This section determines the biaxial strain in the (001) plane at which LaS (rock salt) attains a basal-plane Drude plasma energy of 5.601 eV, with a tolerance of 0.030 eV. All runs use PBEsol in the unnamed plane-wave code. The available runs are limited to -2, -1, +1 and +2 %.

Starting at −2 %, we obtain 6.097 eV. The opening run sat at one end of the range of settings. Its value is too high. This leaves only the settings on one side. The search continues with +1 %, which yields 5.723 eV. A linear estimate from the last two runs puts the target near +2.0 %. We run at +2 %, the closest available setting, and obtain 5.586 eV. This meets the target of 5.601 eV within the tolerance. The search stops after three runs.